Searching bismuth-doped crystals that contain tin for a target substitution energy

This section identifies which of 12 bismuth-doped crystals that contain tin has a substitution energy of 0.606 eV, within 0.070 eV. We calculated candidates one by one with PBEsol in the unnamed code. Earlier calculations give the distance to the site's neighbours of every candidate. These values are listed below.

| candidate | crystal structure | defect | mean distance to neighbours (Å) |
|---|---|---|---|
| FeAg2SnS4 | Fmm2 | Bi-doped, cell of 32 atoms | 2.675 |
| Si2GeSnC2 | I-4m2 | Bi-doped, cell of 30 atoms | 2.528 |
| Si2GeSn | P-6m2 | Bi-doped, cell of 32 atoms | 2.691 |
| Ge2Sn3 | R-3m | Bi-doped, cell of 30 atoms | 2.890 |
| Cu2HgSnTe4 | I-42m | Bi-doped, cell of 32 atoms | 3.028 |
| GeSn2Te4 | P-1 | Bi-doped, cell of 35 atoms | 3.114 |
| SiSn | R3m | Bi-doped, cell of 32 atoms | 2.869 |
| CoSn2 | I4/mcm | Bi-doped, cell of 24 atoms | 3.160 |
| Si2Ge2SnC | P3m1 | Bi-doped, −2% biaxial strain in the (0001) plane, cell of 24 atoms | 2.567 |
| CuAgHgSnS4 | I-4 | Bi-doped, cell of 32 atoms | 2.635 |
| Si5Ge6Sn | P3m1 | Bi-doped, cell of 48 atoms | 2.696 |
| Sn3PbTe4 | Cmmm | Bi-doped, cell of 32 atoms | 3.141 |

We guided the choice by a trend seen in earlier results for bismuth-doped crystals that contain tin. Those with a larger distance to the site's neighbours mostly show a lower substitution energy.

We began with Bi-doped Si2GeSn, which gives 0.907 eV. The result exceeds the target. Bi-doped SiSn, with its larger distance to the site's neighbours of 2.869 Å, gives 0.601 eV. It is therefore the crystal we were looking for. The search took two runs.